### The hunt through crystals that contain aluminium for a given formation energy

The search covers 15 crystals that contain aluminium, looking for one with a formation energy of -2.5321 eV/atom, within 0.1000 eV/atom. Each candidate is calculated separately with rSCAN in VASP.

What is known in advance is the mean atomic mass of each candidate, given in the following table.

| candidate | mean atomic mass (u) |
|---|---|
| Al3In2As3P2 (R3m) | 59.73 |
| Al5Mo (P6_322) | 38.48 |
| LiAlAg2 (Heusler) | 62.42 |
| AlInSbN (R3m) | 69.39 |
| Al3Ga3In2N8 (Pm) | 39.49 |
| Li2MnAlO4 (Pmn2_1) | 19.97 |
| SrAl2SnO6 (P4/mmm) | 35.63 |
| LaAlO3 (P3m1) | 42.78 |
| AlAsO4 (P3_221) | 27.65 |
| AlGaBiN (Pmm2) | 79.92 |
| Al5W (P6_322) | 53.12 |
| Al3Ga2As3P2 (R3m) | 50.71 |
| LaAlO3 (cubic perovskite) | 42.78 |
| YAlN2 (P4/mmm) | 35.98 |
| AlBiO3 (R3m) | 56.79 |

Among crystals that contain aluminium, a higher mean atomic mass has mostly gone with a higher formation energy in earlier results, and the search uses this to pick candidates.

Calculated first, Al3Ga3In2N8 yields a formation energy of -0.8486 eV/atom. Since the result is too high, the search turns to AlAsO4, whose mean atomic mass is lower at 27.65 u. Its result is -2.2282 eV/atom. A straight line through the last two results puts the target at a mean atomic mass of about 25.04 u. Of the crystals left, Li2MnAlO4 comes nearest, at 19.97 u, and gives -2.4940 eV/atom. The value lies within the tolerance, which makes this crystal the answer to the search.